**Finding the share of In replaced by Al that gives GaIn4Sb3As2 (Cm) the volume per atom we want**

This example shows how to search for the share of In replaced by Al that brings the volume per atom of GaIn4Sb3As2 (Cm) to 27.173 Å³, within 0.200 Å³. Each run is a PBEsol calculation in VASP 6.6.1. We are limited to a fixed set of settings here, namely 0, 37.5, 50, 87.5 and 100 %, so no other values can be chosen.

We begin at 50 %, which gives 28.616 Å³. The value is too high, but with only one run we do not yet know which direction to take. A second run at 100 % gives 26.536 Å³. A straight line through the last two runs reaches the target at about 85 %. The nearest setting available is 87.5 %, which gives 27.051 Å³. The result is close enough to the target value of 27.173 Å³, so no further runs are needed.